It is to be determined at which share of N replaced by As the volume per atom of InN (zinc blende) reaches 20.5 Å³, within 0.6 Å³. This is answered by calculations with PBE in VASP. The available settings are limited to 0, 25, 50, 75 and 100 %, and no runs are possible at other values.

At 75 %, a value of 25.6 Å³ is obtained in the first run. As the value exceeds the target and the direction of change is not yet known, a further run at 100 % is carried out. It yields 29.6 Å³. From a linear estimate based on the last two results, the target is expected near 43 %. The closest setting that can be used is 50 %, where 22.1 Å³ is obtained. To continue the change that moved the value toward the target, the next run is placed at 25 %. The result is 19.0 Å³. The target of 20.5 Å³ is bracketed by the results for 25 % and 50 %, two adjacent settings, and no further setting can be tried. Since neither result is within the tolerance, the search is ended without a match. The closest result, 19.0 Å³, belongs to 25 %. Interpolating linearly gives about 37 % for the target.